**Screening crystals that contain hafnium for a chosen maximum zone-centre phonon frequency without LO shift**

There are 11 crystals that contain hafnium to choose from. We want a maximum zone-centre phonon frequency without LO shift of 145.0 cm⁻¹, with a tolerance of 30.0 cm⁻¹. SevenNet computes one candidate at a time with SevenNet-0. Below, each candidate appears with its known mean atomic mass.

| candidate | mean atomic mass (u) |
|---|---|
| Hf2TiO6 (Immm) | 55.65 |
| Hf3WO8 (P-4m2) | 70.61 |
| ZrHf2TiN4 (R3m) | 69.01 |
| HfTi2NbO8 (Pmmm) | 41.26 |
| Hf2Pd (I4/mmm) | 154.47 |
| Hf2SiGeO8 (I-4m2) | 48.81 |
| Zr4HfSe10 (I4/m) | 88.87 |
| Zr2HfN3 (I4/mmm) | 67.16 |
| BaSrHfTiO6 (P4/nmm) | 54.73 |
| Hf2Nb2C3 (I4/mmm) | 82.69 |
| HfTiO4 (P-4m2) | 48.39 |

Earlier results for crystals that contain hafnium show a pattern. Those with a higher mean atomic mass mostly have a lower maximum zone-centre phonon frequency without LO shift. This guides the choice.

The first candidate is Hf2TiO6. Its maximum zone-centre phonon frequency without LO shift comes out as 658.0 cm⁻¹.

The value is too high. We choose Zr4HfSe10, whose mean atomic mass is higher, at 88.87 u. It returns 188.2 cm⁻¹.

The result lies above the target. So we move to a higher mean atomic mass. Hf2Pd, with 154.47 u, gives 152.7 cm⁻¹.

This crystal meets the target of 145.0 cm⁻¹. The search stops here.